Biaxial strain in the (001) plane needed for a target in-plane stress in MgCd2HgSe4 (I-42m)

At which biaxial strain in the (001) plane does MgCd2HgSe4 (I-42m) have an in-plane stress of -1.1 GPa, within 0.1 GPa? To be answered by LDA calculations in CP2K. Runs are available only at -2.4, -1.2, +1.2 and +2.4 %.

The first calculation, at +2.4 %, gives 1.0 GPa.
The result is too high, and more stretching needs more tensile stress. That points to -1.2 %, which was run next and gives -0.5 GPa.
A line through the last two results gives about -2.6 %. Nearest setting is -2.4 %, result -1.1 GPa.
That meets the tolerance. No further runs needed.